Finding the share of Mg replaced by Cd at which MgZnO2 (P3m1) attains a chosen Poisson's ratio

The aim here is to find at which share of Mg replaced by Cd the Poisson's ratio of MgZnO2 (P3m1) comes to 0.40, within 0.01. I answer this with SevenNet-0 calculations in SevenNet 0.13.0. Calculations can be carried out only at the following settings: 0, 33.3, 66.7 and 100 %.

The first run, at 0 %, gave 0.34. My first run, at an end of the range of settings, fell short of the target. With every remaining setting on one side of it, I continued with 66.7 % and obtained 0.37.

The result approached the target but did not reach it. Going on to 100 % gave 0.39. With this value inside the tolerance, I stopped the search after three runs in total.